At which pressure does the effective hole mass of Li2TiGeO5 (P4/nmm) reach 1.446 mₑ, within 0.008 mₑ? Calculations with PBEsol in Quantum ESPRESSO 7.5 answer this. Calculations are available only at the following settings: 0, 5, 10 and 15 GPa.

We start at 0 GPa and obtain 1.519 mₑ.

Starting at an extreme setting gave a value above the target. The remaining candidates therefore all lie on one side, and 10 GPa is tried next. The result is 1.395 mₑ.

From the last two runs, a linear estimate gives about 5.9 GPa. The closest available setting, 5 GPa, yields 1.445 mₑ.

Here the result meets the tolerance, and the search ends.